Our goal is a lattice parameter a of 5.731 Å for AlAgSe2 (I-42d), within 0.010 Å, and the setting we can change is the share of Se replaced by S. We find it by running PBEsol calculations in VASP 6.6.1. Before we look for an answer, keep in mind that calculations can only be run at a fixed set of settings, namely 0, 25, 50, 75 and 100 %.

The first run, at 75 %, gives 5.696 Å. We are too low so far. A single run does not show which way to go, so a second run at 25 % is needed. It gives 5.836 Å. The results at 25 % and 75 % lie on either side of the target. A setting between them, 50 %, is the natural next choice. It gives 5.762 Å. The search stops here with no match. A straight line between the results for 50 % and 75 % reaches 5.731 Å at about 62 %, but those two neighbouring settings are the nearest we can use, and neither result is within the tolerance. The closer one is 50 %, at 5.762 Å.